# A search of films with (100) faces that contain oxygen for a given surface energy

Among 10 films with (100) faces that contain oxygen, one is to be found whose surface energy equals 1.53 J/m² within a tolerance of 0.03 J/m². The candidates are calculated one after another, with PBE in SIESTA. For each candidate, the mean nearest-neighbour distance has been calculated previously. These values are collected in the table.

| candidate | crystal structure | film | mean nearest-neighbour distance (Å) |
|---|---|---|---|
| KClO3(100) | Pnma | 6.9 Å | 1.80 |
| VO2(100) | P4_2/mnm | 4.5 Å | 1.80 |
| HfTiO4(100) | Pmn2_1 | 3.9 Å | 1.85 |
| LaNbSi2O8(100) | I-4m2 | 10.3 Å | 1.75 |
| GeO2(100) | P4_12_12 | 10.0 Å | 1.79 |
| HfO2(100) | P4_2/nmc | 8.9 Å | 2.06 |
| AlGaO3(100) | C2/m | 5.9 Å | 1.83 |
| ZrO2(100) | P4_2/nmc | 7.2 Å | 2.03 |
| IrWO4(100) | P-42_1m | 9.2 Å | 1.92 |
| CaSc2CO2(100) | I4/mmm | 3.9 Å | 2.10 |

For films with (100) faces that contain oxygen, earlier results indicate that the surface energy is mostly higher where the mean nearest-neighbour distance is larger. This trend is used in choosing the next candidate.

1. The first candidate is GeO2(100), and its surface energy is found to be 0.48 J/m².
2. This is too low, so a crystal with a larger mean nearest-neighbour distance is taken next: HfO2(100), whose mean nearest-neighbour distance is 2.06 Å. It gives 1.52 J/m².

This result is within the tolerance of the target, so the search among the crystals is complete.